The study searches 11 films that contain magnesium for one with an ionisation energy of 4.500 eV, within 0.070 eV. We compute the ionisation energy for one candidate after another, using PBEsol+D3 in SIESTA. The structures come from a prior relaxation with PBEsol. Earlier calculations give the band gap of each candidate, as the table lists.

| candidate | crystal structure | film | band gap (eV) |
|---|---|---|---|
| MgZnCd2S4(010) | Cm | 8.0 Å | 2.5 |
| MgZnTe2(11-20) | R3m | 6.6 Å | 2.1 |
| MgZn4S5(100) | I-4 | 17.1 Å | 1.7 |
| Mg3P2(11-20) | P-3m1 | 6.2 Å | 0.7 |
| MgSiN2(100) | Pna2_1 | 10.6 Å | 2.3 |
| MgCd3S4(010) | P2_1/m | 3.8 Å | 1.4 |
| MgZnO2(10-10) | R-3m | 3.5 Å | 1.6 |
| Na2MgCl4(100) | Pbam | 17.2 Å | 4.1 |
| Mg2HgTe2Se(100) | Imm2 | 4.5 Å | 2.2 |
| Mg3ZnS4(11-20) | R-3m | 7.3 Å | 1.7 |
| MgZn5O6(10-10) | P31m | 9.7 Å | 1.7 |

Earlier work on films that contain magnesium shows the ionisation energy mostly rising together with the band gap, so candidates with a larger band gap are expected to have a higher ionisation energy.

1. For Na2MgCl4(100), the first candidate, we obtain an ionisation energy of 6.465 eV.
2. Too high. The next candidate, MgCd3S4(010), has a smaller band gap (1.4 eV) and yields 5.454 eV.
3. Since the value lies above the target, we choose a smaller band gap and calculate Mg3P2(11-20) (0.7 eV), which gives 4.521 eV.

It is the crystal the search is after, so no further candidate is checked.